### Finding the pressure at which GaInN2 (P3m1) reaches a chosen density

The aim here is to find the pressure at which the density of GaInN2 (P3m1) reaches 6.933 g/cm³, within 0.020 g/cm³. This is done with calculations using PBEsol in VASP. No settings other than 0, 3, 6 and 9 GPa can be used in the calculations.

A first run is made at 0 GPa, and it gives 6.587 g/cm³. At this stage the value is too low. Since pressure raises the density, the search moved to 3 GPa, and the calculation there gave 6.711 g/cm³.

The last two results suggest, using a straight line, that the target lies at about 8.4 GPa. The run at 9 GPa, the nearest available setting, gives 6.940 g/cm³. The result is within the tolerance, so the search is complete after three runs.